### Finding a crystal with a given effective electron mass among crystals that contain tin

The question is which of 14 crystals that contain tin has an effective electron mass of 0.258 mₑ within 0.010 mₑ. To answer it, we calculate the effective electron mass with PBE+D3(BJ) in SIESTA 5.4.2, taking the candidates one by one.

The table below gives the band gap of every candidate, taken from earlier calculations.

```
candidate	structure	band gap (eV)
Sn3Se5S	R3	0.315
SiSnC2	P6_3mc	1.080
Si2GeSn3N8	Pm	1.077
CsSnI2Cl	Pmmm	1.753
Sn3Se2S4	Cm	0.862
KAgSnF6	F-43m	1.531
K3Ba2NaSn2O8	P1	1.457
KBaNaSnO4	P-1	1.311
Mg2Zn3SnSe3S3	P31m	1.068
Sn5Se7S3	Cm	0.601
ZnSn3O4	Pmm2	0.683
Mg2SnH2O5	Imm2	2.220
CaSnBi2O6	R-3	2.399
SiSnC2	P3m1	0.971
```

Since earlier results for crystals that contain tin mostly pair a larger band gap with a larger effective electron mass, we can use the band gap to steer the search among these candidates.

1. The first candidate is Mg2Zn3SnSe3S3, and the calculation gives an effective electron mass of 0.490 mₑ.
2. This is too high, so a crystal with a smaller band gap is chosen next: Sn3Se5S, with a band gap of 0.315 eV. It gives 0.259 mₑ.

This crystal thus meets the target of 0.258 mₑ within the tolerance, and the search is complete after two runs.